Which of 10 films that contain germanium has an ionisation energy of 5.68 eV, within 0.06 eV? You calculate the ionisation energy for one candidate at a time with HSE06 in the unnamed plane-wave code. The structures come from an earlier relaxation with r2SCAN, not with the method used here.

For each candidate we already know the band gap from previous calculations, as the table shows.

| candidate | crystal structure | film | band gap (eV) |
|---|---|---|---|
| Si2GeSn(11-20) | R3m | 10.3 Å, H-capped | 1.64 |
| Cu2GeTeS2(100) | Imm2 | 7.8 Å | 1.16 |
| TiNiGe(110) | half-Heusler | 11.9 Å | 0.54 |
| CuGeAsSe(11-20) | R3m | 7.9 Å | 0.91 |
| BaAlGeF(101) | P4/nmm | 3.9 Å | 1.30 |
| Cu2GeS3(100) | Imm2 | 3.7 Å | 1.93 |
| Si6GeC(11-20) | R3m | 3.7 Å | 1.07 |
| HgGeS(11-20) | P3m1 | 7.1 Å | 1.53 |
| Mg2Ge(110) | antifluorite | 11.2 Å | 0.59 |
| HfGeSe(100) | P4/nmm | 7.4 Å | 0.17 |

The choice follows a trend from earlier results for films that contain germanium. Where the band gap is larger, the ionisation energy is mostly higher as well.

The first candidate is TiNiGe(110), and its ionisation energy comes out as 4.32 eV.

The value is too low. Next is HgGeS(11-20), whose band gap of 1.53 eV is larger, and the result is 5.57 eV.

A straight line through the last two results puts the target at a band gap of about 1.62 eV. Of the candidates left, Si2GeSn(11-20) comes nearest with 1.64 eV, and it gives 4.84 eV.

With Si2GeSn(11-20), the value moves the wrong way. The band gap does not tell the whole story, so you keep searching. To raise the value, you take Cu2GeS3(100), with a larger band gap (1.93 eV), and obtain 5.66 eV.

That matches the target of 5.68 eV, and the search ends after four runs.